## Crystals of space group P6_3/mmc that contain carbon with a given Debye temperature

Among 10 crystals of space group P6_3/mmc that contain carbon, one with a Debye temperature of 403.9 K within 10.0 K is sought. PET-OMat-S calculations in UPET treat one candidate at a time. For every candidate the mean atomic mass is available beforehand:

| candidate | mean atomic mass (u) |
|---|---|
| Fe3GeC2 | 44.03 |
| ScIn3C3 | 60.78 |
| ScMoC2 | 41.23 |
| Nb4GeC3 | 60.04 |
| AlW3C2 | 100.42 |
| V3AlC2 | 33.97 |
| Ti3CrC2 | 36.60 |
| ScTl3C3 | 99.16 |
| AlMo3C2 | 56.48 |
| ScGa3C3 | 41.45 |

In earlier results for crystals of space group P6_3/mmc that contain carbon, those whose mean atomic mass is higher mostly have a lower Debye temperature. The selection follows this rule, restricted to crystals of space group P6_3/mmc that contain carbon.

The search begins with Ti3CrC2, whose Debye temperature comes out at 632.7 K. Above target, so a higher mean atomic mass is needed. Nb4GeC3, at 60.04 u, gives 593.0 K. The result exceeds the target. Next is ScTl3C3, whose mean atomic mass is higher at 99.16 u, and it gives 253.2 K. Too low: the search moves to a lower mean atomic mass, choosing ScIn3C3 (60.78 u). The result is 410.6 K. The search stops here, since this crystal meets the target. Total: four runs.